Suppose we need a minimum direct gap of 1.872 eV, within 0.300 eV, and have 11 crystals of space group P3_221 to choose from. Using HSE06 in VASP, we calculate the minimum direct gap of one candidate after another. The structures used here come from an earlier relaxation with PBE, a different method.

Here are the candidates with their known mean atomic mass:

| candidate | mean atomic mass (u) |
|---|---|
| CdSe | 96 |
| Te | 128 |
| SnO2 | 50 |
| AlSbO4 | 35 |
| AlAsO4 | 28 |
| AlNO4 | 17 |
| Se | 79 |
| SiO2 | 20 |
| AlBiO4 | 50 |
| AlPO4 | 20 |
| TiO2 | 27 |

We can use a trend from earlier results: in crystals of space group P3_221, a higher mean atomic mass usually comes with a smaller minimum direct gap. Starting with AlNO4, we get a minimum direct gap of 7.548 eV. This lies above the target. A crystal with a higher mean atomic mass comes next, namely CdSe (96 u), and the result is 1.065 eV. Draw a straight line through the last two results: it reaches the target at a mean atomic mass of about 86 u. Among those left, Se with 79 u is nearest. Its result is 1.924 eV. That matches 1.872 eV closely enough, and we have found our crystal.